Finding the biaxial strain in the (11-20) plane that gives AlGa2InSb4 (R3m) a wanted mean nearest-neighbour distance

At which biaxial strain in the (11-20) plane does the mean nearest-neighbour distance of AlGa2InSb4 (R3m) reach 2.734 Å, within 0.003 Å? This is answered with PBE calculations in VASP. Possible runs are restricted to the settings -1, 0, +1 and +2 %.

A first calculation at 0 % gives 2.713 Å. The value so far is too low. Since stretching a crystal usually moves its atoms apart, the next setting should lie on the side that corrects this, so the next run uses +1 %. It gives 2.729 Å. The last step went the right way but not far enough, so the next run is at +2 %, further on. It gives 2.743 Å. Settings +1 % and +2 % are neighbours, and their results bracket 2.734 Å. Neither is close enough. The nearest result comes from +1 % (2.729 Å). Linear interpolation puts the target near +1.4 %.